I looked for the strain along [010] under uniaxial stress that brings the transverse strain of Ga4Sb3As (Amm2) to 0.358 %, within 0.030 %, using SevenNet-0+D3(BJ) in SevenNet 0.13.0. Runs are limited to -1, -0.5, +0.5 and +1 %, and no other settings are available.

The first run, at −0.5 %, gives 0.169 %.

The current value is too low, and a crystal that is stretched in one direction usually shrinks across it. That makes −1 % the sensible next step. It gave 0.342 %. That's within the tolerance, so the search is done.